**Dependence of the volume per atom of Si2GeO6 (C222) on biaxial strain in the (010) plane**

This search determines the biaxial strain in the (010) plane that brings the volume per atom of Si2GeO6 (C222) to 14.468 Å³ (tolerance 0.020 Å³). Each run is a PBEsol calculation in VASP 6.6.1. Runs are available only at -1.6, -0.8, 0, +0.8 and +1.6 %.

A first calculation at 0 % yields 14.657 Å³. The current value is too high, and stretching a crystal usually gives it more volume. This points to -1.6 % as the next setting. It gives 14.467 Å³.

The value falls inside the tolerance, and the search ends here. Between the runs, the interpolated setting for exactly 14.468 Å³ is about -1.592 %.